# Searching crystals of space group P3m1 that contain ruthenium for a chosen degree of spin polarisation near the Fermi level

Which of 9 crystals of space group P3m1 that contain ruthenium has a degree of spin polarisation near the Fermi level of 20 %, within 1 %? The degree of spin polarisation near the Fermi level is calculated for one candidate at a time with PBEsol in GPAW. For every candidate, the mean atomic mass is already known. It is listed in the table below.

| candidate | mean atomic mass (u) |
|---|---|
| Co3Ru2Mo | 79.15 |
| CoNiRu | 72.90 |
| Co2RhRu | 80.46 |
| TaCo3Ru2 | 93.31 |
| Co3Ru2W | 93.80 |
| NbCo3Ru2 | 78.64 |
| Co3Rh3Ru2 | 85.96 |
| Co5Ru3 | 74.73 |
| MnCoRu2Ge2 | 76.88 |

The choice is guided by earlier results for crystals of space group P3m1 that contain ruthenium. In these, the crystals with a higher mean atomic mass mostly have a lower degree of spin polarisation near the Fermi level.

The first candidate is Co3Ru2Mo. Its degree of spin polarisation near the Fermi level comes out as 4 %. Too low. Following the rule of thumb, we pick CoNiRu, with a lower mean atomic mass of 72.90 u. The result is 20 %. This matches the target of 20 % within the tolerance, so this crystal is the one we are looking for.